The question addressed was which of 11 crystals of two elements attains a band gap of 0.631 eV, within 0.100 eV. The band gap was calculated successively for single candidates, using PBE+D3 with VASP 6.6.1.

The mean nearest-neighbour distance of each candidate is known from earlier calculations and is listed below.

| candidate | structure | mean nearest-neighbour distance (Å) |
|---|---|---|
| CdCl2 | R-3m | 2.6625 |
| GaAs | rock salt | 2.6747 |
| BP | rock salt | 2.1447 |
| BP | zinc blende | 1.9587 |
| SiC | wurtzite | 1.8868 |
| ZnAu | CsCl type | 2.7414 |
| CaSn3 | Cu3Au type | 3.3403 |
| AgCl | rock salt | 2.7610 |
| BN | zinc blende | 1.5658 |
| BAs | zinc blende | 2.0740 |
| Sr3In | Fm-3m | 3.7195 |

Earlier results for crystals of two elements show that those with a larger mean nearest-neighbour distance mostly have a smaller band gap. This is used to guide the choice of candidates.

1. The first candidate was BP (rock salt), for which a band gap of 0.000 eV was obtained.
2. A result below the target was obtained, so SiC was selected, having a smaller mean nearest-neighbour distance of 1.8868 Å. The calculation gave 2.290 eV.
3. A linear estimate from the last two results placed the target at a mean nearest-neighbour distance of about 2.0736 Å. The nearest candidate left was BAs (2.0740 Å), which gave 1.184 eV.

The search was stopped after three runs. As follows from the results collected and the rule applied, the wanted crystal should have a mean nearest-neighbour distance between 2.0740 Å and 2.1447 Å. No candidate in this interval remains to be tried. Of the values obtained, 1.184 eV for BAs came closest to 0.631 eV.